# Search over pressure for a target change in volume per atom of AlCu2Ag (R3m)

Using VASP 6.6.1 with r2SCAN, we change the pressure for AlCu2Ag (R3m) until its change in volume per atom lies within 0.20 % of -3.42 %. You can run the calculation at 1.5, 3, 4.5 and 6 GPa, but at no other setting.

A first calculation at 6 GPa yields -3.96 %. With the starting setting at one end of the range giving too low a value, all remaining candidates lie on one side. Running 4.5 GPa gives -3.06 %. The target -3.42 % is bracketed by the neighbouring settings 4.5 GPa and 6 GPa, but neither result is close enough, so the search stops without a hit. 4.5 GPa is closest at -3.06 %. Interpolating linearly yields about 5.1 GPa.